The question is which of 8 crystals of space group P-43m has a shear modulus of 4.9 GPa, to within 1.0 GPa. We answer it with PBE+D3 calculations in CP2K 2026.2, one candidate at a time. The table below lists the mean nearest-neighbour distance of each candidate from earlier calculations.

<table>
<tr><th>candidate</th><th>mean nearest-neighbour distance (Å)</th></tr>
<tr><td>Ga4Sb3P</td><td>2.53</td></tr>
<tr><td>Ga4SbP3</td><td>2.43</td></tr>
<tr><td>Cd4Se3S</td><td>2.60</td></tr>
<tr><td>Al4SbAs3</td><td>2.51</td></tr>
<tr><td>CuAg3I4</td><td>2.71</td></tr>
<tr><td>Cd3HgTe4</td><td>2.84</td></tr>
<tr><td>B4SbAs3</td><td>2.12</td></tr>
<tr><td>Cd4SeS3</td><td>2.56</td></tr>
</table>

Earlier results for crystals of space group P-43m show that those with a larger mean nearest-neighbour distance mostly have a lower shear modulus, and this trend guides the choice among the candidates. Starting with Cd4SeS3, we find a shear modulus of 15.2 GPa. Since the result is too high, the next candidate has a larger mean nearest-neighbour distance. For Cd4Se3S (2.60 Å), we obtain 14.1 GPa. This is too high, so we turn to a crystal with a larger mean nearest-neighbour distance: CuAg3I4, with 2.71 Å, gives 4.9 GPa. The result identifies this crystal as the one sought.